Search over biaxial strain in the (100) plane for a given mean nearest-neighbour distance of Al7CoCu4Ir4 (Cmm2)

For Al7CoCu4Ir4 (Cmm2), the mean nearest-neighbour distance depends on the biaxial strain in the (100) plane. Runs with MACE-MPA-0 in MACE 0.3.16 find the biaxial strain in the (100) plane that gives 2.5403 Å, within 0.0010 Å. Runs are possible only at -2.25, -1.5, -0.75 and 0 %.

The search starts at 0 %. The result is 2.5499 Å.

The value is too high. We know that stretching a crystal usually moves its atoms apart. So we move to -0.75 %. The result is 2.5404 Å. This matches 2.5403 Å within the tolerance. The search stops after two runs.